For SrCaZn5Ni5 (Cmm2), we look for the strain along [100] under uniaxial stress at which the uniaxial stress comes to -2.847 GPa, allowing a deviation of 0.300 GPa. Each run uses MACE-MPA-0 in MACE. Calculations are available only at the following settings: -3, -1.5, +1.5 and +3 %.

To start, we try +3 %, which gives 2.396 GPa. The value so far is too high. Because more stretching needs more tensile stress, the next setting should lie on the side this indicates, so we try -1.5 %. It gives -1.370 GPa.

From a linear estimate based on the last two results, the target lies near -3.3 %. At -3 %, the closest setting, the result is -2.800 GPa. This is within the tolerance, so the search ends.